Which of 15 crystals of space group P-3m1 has a shear modulus of 166.40 GPa within 6.00 GPa? Candidates calculated in turn with PET-OMAD-S using UPET 0.3.1. Known values of formation energy from previous calculations, per candidate:

| candidate | formation energy (eV/atom) |
|---|---|
| ZrTaN2 | -1.349 |
| NbGaTe2 | -0.200 |
| Al3RhRu2 | -0.815 |
| HfNbAlC | -0.642 |
| CuPtSn2 | -0.351 |
| RbAu3Se2 | -0.357 |
| W5Mo4 | -0.005 |
| CaCd2Sb2 | -0.462 |
| Ca3CdHg2 | -0.537 |
| CdPb2SeS2 | -0.527 |
| Nb2VC3 | -0.562 |
| Ta2Nb4C3 | -0.581 |
| MgCu2N2 | 0.139 |
| Sc3RhRu2 | -0.699 |
| CuAuSn2 | -0.149 |

Among crystals of space group P-3m1, those with a higher formation energy have mostly had a lower shear modulus in earlier results, so the search uses formation energy as a guide. NbGaTe2 first. Result 15.65 GPa. To bring the result up, ZrTaN2 is calculated next, with a lower formation energy of -1.349 eV/atom. It gives 164.10 GPa. Accepted as the crystal looked for. Total: two runs.